Searching crystals that contain lead for a chosen electronic permittivity

The task is to find which of 12 crystals that contain lead has an electronic permittivity of 5.982, within 0.100. We shall calculate the electronic permittivity with PBEsol in Quantum ESPRESSO, taking one candidate after another.

From earlier calculations we already know the band gap of each candidate:

| candidate | band gap (eV) |
|---|---|
| SrPbF4 (P4/mmm) | 4.151 |
| PbBiClO2 (Cmcm) | 1.903 |
| Ca3PbF8 (Pm-3m) | 4.946 |
| Sn3PbF8 (Pm-3m) | 3.160 |
| PbF2 (rutile) | 3.632 |
| SnPbF4 (P4/mmm) | 3.166 |
| Hg3PbF8 (Pm-3m) | 1.623 |
| PbBrF (P4/nmm) | 2.461 |
| PbF2 (P4_12_12) | 4.122 |
| CdPb3F8 (Pm-3m) | 4.106 |
| Si4GePbN8 (F-43m) | 1.891 |
| Mg3PbSe4 (P-43m) | 1.338 |

For crystals that contain lead, earlier results suggest that the electronic permittivity is mostly lower where the band gap is larger. This is our guide in choosing the next candidate.

The search starts with SnPbF4, for which we obtain 3.631. That falls short of the target, so we choose a candidate with a smaller band gap, namely Mg3PbSe4 at 1.338 eV. The calculation gives 6.014. That is close enough to the target of 5.982, so the search ends with this crystal.